# Determination of the pressure at which NaYF4 (R-3m) attains a specified minimum direct gap

At which pressure does the minimum direct gap of NaYF4 (R-3m) come to 12.466 eV, to within 0.005 eV? This is answered here by GLLB-SC calculations using GPAW. The calculations were performed on structures previously relaxed at the LDA level. Runs are limited to the following settings: 0, 2.5, 5 and 7.5 GPa.

Starting at 5 GPa, the calculation yields 12.486 eV.

The value is above the target, and the direction of change is not yet known, so 7.5 GPa is tried next. It gives 12.469 eV. The tolerance is met, and no further runs are needed. In all, two runs were made.